The aim is to identify, among 9 crystals of space group P6_3mc, a crystal with an effective electron mass of 0.474 mₑ within 0.009 mₑ, calculating the effective electron mass of one candidate after another with PBE in VASP. For each candidate the band gap is already known from earlier calculations, and these values are collected in the following table.

```
candidate  band gap (eV)
ZnPbTe2            0.611
MgTe               2.340
Si2GeC3            1.927
AlGa2P3            1.420
SnSiO4             2.774
Al2BN3             4.322
H4NF               5.955
Sc2BN3             2.057
K6ZnTe4            1.616
```

Within crystals of space group P6_3mc, previous results suggest that a larger band gap usually comes with a larger effective electron mass, so the band gap serves as a guide.

The first candidate is Si2GeC3, with a calculated effective electron mass of 0.443 mₑ. The value is too low, which points to a larger band gap. The next choice, Sc2BN3 at 2.057 eV, yields 0.366 mₑ. The rule of thumb fails for Sc2BN3, whose result lies further from the target than before. Evidently the band gap is not the only factor, and the search proceeds. As the result is too low, the search moves to a larger band gap and takes SnSiO4 (2.774 eV), which comes out at 0.471 mₑ. This meets the target of 0.474 mₑ within the tolerance, so this crystal is the match, after three runs.